# Target mean nearest-neighbour distance for AlCuO2 (P6_3/mmc): search over the biaxial strain in the (10-10) plane

The aim is to find the biaxial strain in the (10-10) plane at which AlCuO2 (P6_3/mmc) has a mean nearest-neighbour distance of 1.8642 Å, to within 0.0020 Å. Calculations use HSEsol in the unnamed plane-wave code. Calculations can be done at -0.8, 0, +0.8 and +1.6 % only.

The first run, at 0 %, gives 1.8545 Å. The current result is too low. It is known that stretching a crystal usually moves its atoms apart. This points to +0.8 %, which gives 1.8649 Å. The target is met within the tolerance, and the search is complete. By interpolation, a value of exactly 1.8642 Å corresponds to about +0.746 %.